# Selecting one of the crystals of four elements by its Debye temperature

The search looks among 10 crystals of four elements for one with a Debye temperature of 174.79 K, within 20.00 K. Each candidate is calculated in turn with SevenNet-0 in SevenNet 0.13.0. The mean atomic mass of each candidate is already known. It is listed below.

| candidate | mean atomic mass (u) |
|---|---|
| MnCo9PdPt (P3m1) | 73.9 |
| PdPt2IrSi4 (Pm) | 100.1 |
| ScGaAu2O4 (P-3m1) | 71.6 |
| Sc2AlRuO6 (R3) | 31.4 |
| Mg3ZnS2O2 (Cmmm) | 29.3 |
| FeNiAuPt (Pmmm) | 126.6 |
| Zr5HfAgAu2 (Fmm2) | 126.3 |
| ZrNbCrN3 (Imm2) | 46.4 |
| SiGe2SnO8 (P2) | 35.0 |
| FeCoNiPd (Pmmm) | 70.0 |

In crystals of four elements, the mean atomic mass and the Debye temperature mostly move in opposite directions, as earlier results show. Those with a higher mean atomic mass thus tend to have a lower Debye temperature. This guided the search. The first calculation, for ScGaAu2O4, gives 289.40 K. This exceeds the target. PdPt2IrSi4 is chosen next, since its mean atomic mass of 100.1 u is higher. The result is 186.77 K. This crystal is therefore the one sought.